## Band gap of BaBr2 (Pnma) as a function of pressure

Problem: find the pressure for which the band gap of BaBr2 (Pnma) equals 3.65 eV within a tolerance of 0.02 eV. Calculations use LDA in Quantum ESPRESSO. All structures had been relaxed with PBEsol before these calculations were made. Consider only 0, 2, 4 and 8 GPa, since runs at any other setting are not possible here.

The run at 0 GPa returns 4.02 eV. At the outermost setting the value is too high. The remaining candidates all lie on one side, and the next is 4 GPa. This run gives 3.74 eV. The last step went the right way but not far enough. The next run is at 8 GPa, further on, and gives 3.65 eV. The result is within the tolerance of the target value, so no further run is needed. The search took three runs.